The question is which of 10 crystals of space group Cm that contain phosphorus has a minimum direct gap of 1.63 eV, within 0.05 eV. The minimum direct gap is calculated with PBEsol in the unnamed plane-wave code, one candidate at a time. Previously calculated values of the formation energy are shown below. Each row is one candidate.

<table>
<tr><th>candidate</th><th>formation energy (eV/atom)</th></tr>
<tr><td>Al7AsP6</td><td>−0.556</td></tr>
<tr><td>B3SbAsP</td><td>0.016</td></tr>
<tr><td>In4AsP3</td><td>−0.201</td></tr>
<tr><td>Ga6SbAsP4</td><td>−0.319</td></tr>
<tr><td>Ga4AsP3</td><td>−0.380</td></tr>
<tr><td>Al5Ga3As4P4</td><td>−0.230</td></tr>
<tr><td>Ga5As4P</td><td>−0.331</td></tr>
<tr><td>B4SbAsP2</td><td>−0.043</td></tr>
<tr><td>Al4AsP3</td><td>−0.539</td></tr>
<tr><td>Ga7AsP6</td><td>−0.393</td></tr>
</table>

The choice of candidate relies on earlier results for crystals of space group Cm that contain phosphorus. In those results, the minimum direct gap is mostly smaller where the formation energy is higher.

1. The search starts with Al5Ga3As4P4. The result is 0.38 eV.
2. The last result is too low. A lower formation energy should help, so Al7AsP6 (−0.556 eV/atom) is calculated. It gives 1.66 eV.

The value for Al7AsP6, 1.66 eV, is within the tolerance. The search is complete.